# A worked example: the uniaxial stress of Ni3CuSn2Bi (Cm) as a function of the strain along [001] under uniaxial stress

Using PBE in SIESTA, we will search for the strain along [001] under uniaxial stress at which the uniaxial stress of Ni3CuSn2Bi (Cm) comes to −1.25 GPa, allowing a deviation of 0.10 GPa. For this question, the allowed settings are -2, -1, +1 and +2 %. A run at any other setting is not possible.

Starting at −1 %, the result is −0.58 GPa. So far the value is too high. Since more stretching needs more tensile stress, the next setting should lie on the side this points to, so we try −2 %. It gives −1.30 GPa. This result is close enough to the target of −1.25 GPa, and the search stops here after two runs. To hit −1.25 GPa exactly, interpolation between the runs points to a setting of about −1.93 %.